Calculations with PBE+D3 in CP2K, made one candidate at a time, are used to find which of 11 crystals that contain selenium reaches a mean nearest-neighbour distance of 2.5864 Å, within 0.0200 Å. The candidates and their known values of mean atomic mass are these:

```
candidate,mean atomic mass (u)
Cd4Se3S (P-43m),90
Zn2SeS (P-4m2),60
CdHgSeS (R3m),106
Al2SeS (R3m),41
Al2TeSe (R3m),65
Li2Se (antifluorite),31
BiSbTe2Se (C2/m),133
BaAu2Se2 (I4/mmm),138
Hg3TeSeS (P3m1),140
Bi2Se3 (R-3m),131
KTlSeO (Pmm2),85
```

Previous results for crystals that contain selenium suggest a useful rule: where the mean atomic mass is higher, the mean nearest-neighbour distance is mostly larger too. The search makes use of this.

First up is Al2SeS: its mean nearest-neighbour distance comes out at 2.3899 Å.

The last result is too low. Going to a higher mean atomic mass means KTlSeO, with 85 u, and its result is 2.4536 Å.

That is too low, so the next candidate should have a higher mean atomic mass: CdHgSeS, with 106 u. It gives 2.5886 Å.

With 2.5886 Å, CdHgSeS hits the target of 2.5864 Å, after three runs in total.